Using PBE in VASP, we will search for the pressure at which the density of Ca2LiOsO6 (Fm-3m) comes to 5.639 g/cm³, allowing a deviation of 0.030 g/cm³. For this question, the allowed settings are 0, 3, 6 and 12 GPa. A run at any other setting is not possible.

Our first try is at 12 GPa, and it gives 5.885 g/cm³. So far the value is too high. Since pressure raises the density, the next setting should lie on the side this points to, so we try 6 GPa. It gives 5.647 g/cm³. Here the result matches the target of 5.639 g/cm³ within the tolerance, and the search ends.